## Searching over the biaxial strain in the (100) plane for a target volume per atom in TiMnO4 (Cmmm)

The task is to find the biaxial strain in the (100) plane at which TiMnO4 (Cmmm) has a volume per atom of 9.866 Å³, within 0.020 Å³. The calculations are carried out with LDA in VASP 6.6.1. Calculations are possible at 0, +0.8, +1.6 and +2.4 %, but not at any setting in between.

At 0 %, the first calculation gives 9.493 Å³. Our value is too low. It is known that stretching a crystal usually gives it more volume, so the search continues with +0.8 %. This gives 9.615 Å³. A linear estimate from the last two runs puts the target at about +2.45 %. The nearest setting we can use is +2.4 %, giving 9.861 Å³. As this falls within the tolerance, we stop the search, having made three runs in total.

The following table gathers the runs described above, listed in the order they were done.

```
strain (%)  volume per atom (Å³)
0                          9.493
0.8                        9.615
2.4                        9.861
```